This search looks for the strain along [110] under uniaxial stress that gives InSb (zinc blende) a uniaxial stress of 0.425 GPa, to within 0.100 GPa. Each run is a PBE calculation in VASP 6.6.1. Calculations are available only at -2, -1, +1 and +2 %.

A first calculation at −1 % yields −0.497 GPa. The result so far was too low. Since more stretching needs more tensile stress, the next run used +2 %. It gave 0.990 GPa. By a linear estimate, the target lies at about +0.9 %. The run is made at +1 %, the nearest possible setting. It yields 0.495 GPa. The value is within the tolerance of the target, so the search stopped.